## Search for the biaxial strain in the (001) plane at which AlP (zinc blende) reaches a given volume per atom

The search looks for the biaxial strain in the (001) plane that brings the volume per atom of AlP (zinc blende) to 20.82 Å³ within 0.02 Å³, using PET-OMat-S calculations in UPET. Runs are possible only at -1, -0.5, 0, +0.5 and +1 %.

Starting at -1 %, the result is 20.67 Å³. With the value too low, the search moves toward 0 % because stretching a crystal usually gives it more volume. That run gives 20.89 Å³. From a straight line through the last two results, the target lies near -0.32 %. At -0.5 %, the closest available setting, the result is 20.78 Å³. The search ends without a match: the results for -0.5 % and 0 %, adjacent settings, lie on either side of 20.82 Å³, yet both miss the tolerance. -0.5 % comes closest, giving 20.78 Å³. Interpolating linearly between them gives about -0.32 %.